**The thickness of a hydrogen-capped film with (111) faces at which C (diamond) reaches a given minimum direct gap**

The question here is what thickness of a hydrogen-capped film with (111) faces brings the minimum direct gap of C (diamond) to 6.41 eV, within 0.02 eV. Runs with GLLB-SC in GPAW 26.7.0 are used to find it. The geometries were not relaxed with the method used for the values here, but with PBEsol. Within this data set, results can only be looked up at 4.1, 6.2, 8.2 and 10.3 Å.

Starting at 8.2 Å, the calculation gives 6.13 eV.

That is too low, but one result alone does not tell which way to move. So the next run is at 6.2 Å, which gives 6.22 eV.

Since the last step did not go far enough, 4.1 Å is tried next, and it gives 6.42 eV.

That lies close enough to the target of 6.41 eV, so no further runs are needed.

The table below lists all of the runs described above, in the order in which they were made.

\begin{tabular}{lr}
\hline
thickness (Å) & minimum direct gap (eV) \\
\hline
8.2 & 6.13 \\
6.2 & 6.22 \\
4.1 & 6.42 \\
\hline
\end{tabular}